# Density of HfTiO4 (Pmn2_1) as a function of pressure

The density of HfTiO4 (Pmn2_1) was to be brought to 7.2 g/cm³, within 0.1 g/cm³, by choice of the pressure. The runs used PET-OMat-S in UPET. The set of settings was fixed in advance at 0, 5, 10 and 20 GPa, so runs could be made at these values only.

The search began at 0 GPa, which gave 6.9 g/cm³. The value so far was too low. Since pressure raises the density, the next run used 10 GPa, which gave 7.2 g/cm³. The value lay within the tolerance, which ended the search.